We searched among 13 crystals of space group Pmmm for one with a density of 4.3 g/cm³, within 0.3 g/cm³, calculating the density with PBE in VASP for one candidate at a time. The mean atomic mass of each candidate is already known and is listed in the following table.

```
candidate   mean atomic mass (u)
In6Ni5Ag                   90.85
Hf3GeO8                    61.34
Zr2SiGeTe8                108.66
MnFeNi5Pt                  74.92
HfSi2SnSe8                 82.09
TiNbV2O8                   30.89
HfSi2SnO8                  40.11
TiNbMo2O8                  38.39
MnCoPdPt                  103.84
Fe3W2MoGe2                 97.05
BaMgZrHfO6                 52.73
Ti3GeO8                    28.69
HfGe3O8                    43.70
```

For crystals of space group Pmmm, a higher mean atomic mass has mostly been found alongside a higher density in earlier results, which informed the order in which candidates were examined.

The initial calculation, for HfGe3O8, gives 6.9 g/cm³. The value exceeds the target, and we therefore selected Ti3GeO8, whose mean atomic mass of 28.69 u is lower. Its calculation gives 4.5 g/cm³. The search concludes with Ti3GeO8, whose value of 4.5 g/cm³ lies within the tolerance, after two runs.